The goal is a maximum zone-centre phonon frequency without LO shift of 256.9 cm⁻¹ for WTeSe (single layer), within 1.0 cm⁻¹. We vary the biaxial strain in its plane and calculate with MACE-MPA-0 in MACE 0.3.16. Calculations are available only at 0, +1.5, +3 and +4.5 %.

Run one uses +4.5 % and gives 241.7 cm⁻¹.

The search began at an end of the available settings. That result falls short of the target. The next candidate is +1.5 %, on the only side left. It yields 256.9 cm⁻¹. The target is reached within the tolerance. In total, two runs were made.